## Selecting from crystals that contain antimony by volume per atom

Using r2SCAN+SOC in VASP 6.6.1, we calculate the volume per atom of 8 crystals that contain antimony one at a time until one reaches 30.050 Å³, within 0.500 Å³.

The mean atomic mass is already known for every candidate and is listed below:

```
candidate     structure  mean atomic mass (u)
AlIn5Sb6             Cm                110.97
In5Sb3As2         I-4m2                108.92
GaSb        zinc blende                 95.74
KSbF6             Fm-3m                 34.36
InSb        zinc blende                118.29
AlIn2Sb2As           Pm                 95.84
NaSbF6            Fm-3m                 32.34
InSb           wurtzite                118.29
```

Within crystals that contain antimony, those with a higher mean atomic mass have in earlier results mostly shown a larger volume per atom, so the mean atomic mass serves as a guide when choosing among the candidates.

We start with InSb (wurtzite) and obtain a volume per atom of 35.261 Å³. The value is too high. A lower mean atomic mass should help, so we take GaSb, whose mean atomic mass is 95.74 u, and obtain 28.874 Å³. On a straight line through the last two points, the target corresponds to a mean atomic mass of about 99.89 u. We therefore take AlIn2Sb2As, whose mean atomic mass of 95.84 u is the closest left, and obtain 30.894 Å³. After three runs, the search stops without finding the crystal it was meant to find. The rule behind the search and the values obtained so far place the wanted mean atomic mass between 95.74 u and 95.84 u, but no remaining candidate has a mean atomic mass in that range. Of the crystals computed, AlIn2Sb2As came closest, with 30.894 Å³.